# Reaching a set density in ZrO2 (P2_1/c) by adjusting the share of Zr replaced by W

Which share of Zr replaced by W brings the density of ZrO2 (P2_1/c) to 9.9 g/cm³, give or take 0.3 g/cm³? The answer comes from PBE calculations in the unnamed plane-wave code. The data set covers 0, 25, 50, 75 and 100 % and no intermediate settings.

The search opens with a run at 50 %, which gives 8.3 g/cm³. One run cannot show the direction, and this one came out too low. The next run, at 0 %, gives 5.7 g/cm³. A straight line through the last two runs reaches the target at about 81 %. The nearest available setting is 75 %, which gives 9.9 g/cm³. That result is close enough to 9.9 g/cm³, and the search stops after three runs.

In the order in which they were made, the runs described above are as follows.

```
share replaced (%)  density (g/cm³)
50                              8.3
0                               5.7
75                              9.9
```